## Searching among films with (001) faces for a chosen electron affinity

We search 10 films with (001) faces for one with an electron affinity of 4.0 eV, give or take 0.1 eV, running PBE in ABINIT for one candidate at a time. Earlier calculations supply the band gap of the candidates. They appear in the following table.

```
candidate	crystal structure	film	band gap (eV)
RbH(001)	rock salt	15.1 Å	2.734
Hg(001)	bcc	7.6 Å	1.384
MgCdS2(001)	–	10 Å, Cd at the surface	0.354
KF(001)	–	8 Å, K at the surface	5.143
HfSi2O6(001)	–	8 Å, Hf at the surface	1.015
Si2SnO6(001)	–	8 Å, Sn at the surface	0.230
YTaO4(001)	P2_1/c	3.8 Å	3.989
AgBr(001)	rock salt	11.7 Å	0.941
ScN(001)	rock salt	6.8 Å	0.195
TlI(001)	rock salt	3.6 Å	2.704
```

Earlier results for films with (001) faces show that those with a larger band gap mostly have a smaller electron affinity. This guides the choice of candidates.

We begin the search at AgBr(001), which yields 4.6 eV.

Since the value is too high, we try Hg(001), which has a larger band gap (1.384 eV). Result: 4.0 eV.

This is the crystal we want, and the search ends.